## Setting the change in volume per atom of Ag3AsSe3 (R3c) by adjusting the pressure

At which pressure does Ag3AsSe3 (R3c) attain a change in volume per atom of -12.1 % within 0.5 %? I address this question with PET-MAD-S 1.6 in UPET. Only the settings 1.5, 3, 4.5 and 6 GPa could be computed, so the answer has to be chosen from among them.

The initial run at 1.5 GPa gives a value of -5.1 %.
I began at an extreme of the setting range and obtained a value above the target. That left settings on one side only, and I continued with 4.5 GPa, which yielded -12.2 %.
This is close enough to -12.1 % to meet the tolerance, and I stopped there.